## Adjusting pressure to reach a target mean nearest-neighbour distance in Cs2AgBiBr6 (Fm-3m)

The task is to find the pressure that brings the mean nearest-neighbour distance of Cs2AgBiBr6 (Fm-3m) to 2.9258 Å within 0.0070 Å. To this end, calculations were performed with r2SCAN in VASP. Runs are possible at 0, 1, 2 and 4 GPa and at no other settings.

The initial run was made at 0 GPa and produced 3.0562 Å.

The value obtained so far is too high. Since pressure usually brings the atoms closer together, the next run was made at 2 GPa, which gives 2.9784 Å.

A straight line through the last two runs reaches the target at about 3.4 GPa. The nearest available setting is 4 GPa, which gave 2.9231 Å.

The search is therefore complete, having required three runs in total.